Calculations with SevenNet-0 in SevenNet were used to determine the biaxial strain in the (0001) plane at which the density of Hg2SeS (P3m1) reaches 7.232 g/cm³, within 0.010 g/cm³. No settings other than 0, +1, +2 and +3 % were considered in the calculations.

At 0 %, the first run yields 7.346 g/cm³. The next run used +1 %, which gave 7.270 g/cm³. This setting was chosen on the side indicated by physics, since stretching a crystal usually lowers its density and the preceding value was too high. Continuing in the same direction, a run at +2 % is made, as the last step fell short. It yields 7.196 g/cm³. Although 7.232 g/cm³ is bracketed by the results for +1 % and +2 %, which are neighbouring settings, neither result is close enough to it. No finer setting is available. The best result is 7.196 g/cm³, for +2 %, and linear interpolation puts the target at about +1.5 %.